We seek the pressure at which Si5Ge (Imm2) has a lattice parameter c of 5.286 Å, to within 0.007 Å. The answer comes from LDA calculations run in CP2K. Runs can be carried out at 0, 2, 4, 6 and 8 GPa, and at no other setting.

The initial run is made at 2 GPa and gives 5.379 Å.
So far the value is too high. The relevant fact is that pressure usually shortens the lattice parameters. Accordingly, 6 GPa is tried next. Its result is 5.314 Å.
The last two runs define a straight line that meets the target at roughly 7.7 GPa. The setting 8 GPa lies closest to this. It gives 5.285 Å.
With this value the target is reached within the tolerance. The search is complete.